We seek, among 12 crystals of space group Pm, one whose minimum direct gap is 3.9 eV within 0.1 eV, calculating the minimum direct gap of one candidate at a time with HSE06@PBE in GPAW. The geometries used here come from a relaxation with PBEsol.

The mean atomic mass of each candidate is already known:

```
candidate   mean atomic mass (u)
CdGeH2O4                    31.4
TaNbBi2O8                   68.3
AlGa3O6                     33.2
Mg4TeSe2S                   51.9
Si4GeSnN8                   29.7
Al2Ga2As3P                  56.1
YAlGa2P4                    47.4
Na2PNO6                     18.7
Sr2SeSO6                    38.2
TaSbO5                      54.7
Si7Ge9                      53.1
Al5InSb6                    81.7
```

Earlier results for crystals of space group Pm show that those with a higher mean atomic mass mostly have a smaller minimum direct gap. This guides the choice among the candidates. Starting with Si4GeSnN8, the minimum direct gap comes out as 4.3 eV. Since the last result is too high, the next candidate has a higher mean atomic mass: AlGa3O6, at 33.2 u, giving 3.9 eV. This crystal is the one sought, and the search ends.